# Target elastic constant C11: a search among crystals of space group R3m

The aim is to find, among 12 crystals of space group R3m, one with an elastic constant C11 of 105 GPa within 10 GPa. Candidates are calculated one by one using SevenNet-0 in SevenNet. For reference, the table below lists the mean nearest-neighbour distance of every candidate, taken from earlier calculations.

\begin{tabular}{lr}
\hline
candidate & mean nearest-neighbour distance (Å) \\
\hline
TiRuCN & 1.96 \\
NiSnSb2 & 2.53 \\
Cd2SeS & 2.60 \\
TiNb3CN3 & 2.18 \\
GaAlAs2 & 2.48 \\
HfTiCO & 2.19 \\
ScZnInO4 & 2.06 \\
GeSnPb6C6 & 2.33 \\
ZnCdO2 & 2.05 \\
TiMoC & 2.11 \\
Si3GeSnC3 & 1.96 \\
TiMo2Si2C5 & 1.95 \\
\hline
\end{tabular}

Among crystals of space group R3m, a larger mean nearest-neighbour distance has mostly gone with a lower elastic constant C11 in earlier results. The search uses this to decide which candidate to try.

1. The search starts with NiSnSb2. Its elastic constant C11 comes out at 62 GPa.
2. The last result is short of the target, so the search moves to GaAlAs2, which has a smaller mean nearest-neighbour distance (2.48 Å). It returns 108 GPa.

This crystal meets the target of 105 GPa, which concludes the search after two runs.